Among 10 crystals of space group Amm2, one with a band gap of 4.260 eV (tolerance 0.100 eV) is wanted. Candidates are calculated singly with PBEsol+U in SIESTA. Structure relaxation was done earlier, with PBE.

The mean atomic mass of each candidate is already known:

```
candidate  mean atomic mass (u)
La3ScO6                   55.77
ZrHf2MoO8                 56.01
La3AlO6                   53.97
Li8TiGeO8                 16.89
ZrHf2GeO8                 54.07
ZrHf2TiO8                 52.01
Li8SiGeO8                 15.79
MgFeS2O8                  22.69
ZrHf2SiO8                 50.36
Li8GePbO8                 25.74
```

Among crystals of space group Amm2, a higher mean atomic mass has mostly gone with a smaller band gap in earlier results. The search uses this to pick candidates.

Starting with MgFeS2O8, we obtain a band gap of 2.827 eV.

The result is below the target. We move to a lower mean atomic mass and try Li8SiGeO8 (15.79 u), which gives 4.323 eV.

This is the crystal the search was looking for.